**Strain along [001] under uniaxial stress required for a target volume per atom in FeCo2 (C2/m)**

We want to find the strain along [001] under uniaxial stress that brings the volume per atom of FeCo2 (C2/m) to 11.200 Å³, within 0.006 Å³. The volume per atom is calculated with SevenNet-0, using SevenNet 0.13.0. Calculations can be run only at the following settings: -1.5, -0.75, 0, +0.75 and +1.5 %.

The search begins at 0 %. The result is 11.175 Å³. With the result too low, the choice of the next setting follows from the fact that stretching a crystal usually gives it more volume. Running +0.75 % gives 11.203 Å³. This meets the tolerance, and no further runs are needed. By interpolation between the runs, the setting for exactly 11.200 Å³ is about +0.670 %.